**Setting strain along [111] under uniaxial stress to reach a given birefringence in MgO (rock salt)**

MgO (rock salt): vary strain along [111] under uniaxial stress until the birefringence is 0.005 (tolerance 0.001). Calculated with LDA using ABINIT. Geometry from a prior relaxation with PBEsol. Runs are available only at 0, +1, +2 and +3 %.

At 0 %: 0.000. Result of the first run is below the target. That run already sat at the limit of the range, so the search can only move one way. +1 % gives 0.005. That meets the tolerance. No further runs needed.